Which of 9 crystals of three elements has a volume per atom of 22.3 Å³, within 0.3 Å³? To answer this, LDA calculations in SIESTA 5.4.2 were run for one candidate at a time.

Known values of the mean atomic mass for the candidates were as follows.

```
candidate	mean atomic mass (u)
SrHfO3 (I4/mcm)	62.82
In3Ag5Sb4 (Pmm2)	114.24
Y2Ge2O5 (P-3m1)	44.79
CuAgN (P-6m2)	61.81
CdSn5O6 (Cm)	66.83
TiPtSe4 (P2_1/m)	93.14
Ag3Au2Pd3 (P4mm)	129.60
Nb2SiC (R-3m)	56.48
Ga3As2P (Cm)	65.00
```

The choice of candidates followed a trend seen in earlier results for crystals of three elements: where the mean atomic mass was higher, the volume per atom was mostly larger as well.

Candidate 1, CdSn5O6, gave a volume per atom of 16.6 Å³. Below target, so the search moved to a higher mean atomic mass: In3Ag5Sb4 (114.24 u) gave 22.3 Å³. This crystal met the target, so the search stopped here.